Here the goal is a formation energy of -0.54 eV/atom, to within 0.10 eV/atom, and the candidates are 15 crystals that contain hafnium. Using LDA in VASP, we calculate them one at a time. Here is the known mean atomic mass for each candidate:

\begin{tabular}{lrr}
\hline
candidate & structure & mean atomic mass (u) \\
\hline
Zr3HfO8 & C222 & 48.3 \\
Hf3Nb2Ga3 & P6\_3/mcm & 116.3 \\
ZrHfTeSO2 & P2\_1 & 76.9 \\
Hf2Nb3VN6 & P3m1 & 64.2 \\
HfTi2VO8 & P2 & 37.8 \\
Hf2SiSnO8 & Immm & 52.6 \\
HfTiO4 & P2/c & 48.4 \\
Hf3SnO8 & P-4m2 & 65.2 \\
Sr2HfRuO6 & P4/mcc & 55.1 \\
HfSi & Cmmm & 103.3 \\
HfTi2CN2 & I4/mmm & 52.4 \\
HfTiPd2O6 & R3 & 53.5 \\
Hf2NbVO8 & Cmm2 & 52.4 \\
Sr2ZrHfO6 & P4/mmm & 54.1 \\
HfWO5 & Amm2 & 63.2 \\
\hline
\end{tabular}

The choice is guided by a pattern seen earlier in crystals that contain hafnium. Those whose mean atomic mass is higher mostly have a higher formation energy.

The first candidate is Hf2Nb3VN6, with a formation energy of -1.67 eV/atom. The result is below the target, so we turn to a crystal with a higher mean atomic mass, namely ZrHfTeSO2 (76.9 u), which gives -2.51 eV/atom. ZrHfTeSO2 breaks the rule of thumb. Its result lies further from the target, which shows that the mean atomic mass alone does not decide the outcome. Since the value falls short, we look for a higher mean atomic mass and choose Hf3Nb2Ga3, with 116.3 u. Its result is -0.51 eV/atom. After three runs, Hf3Nb2Ga3 hits the target with -0.51 eV/atom.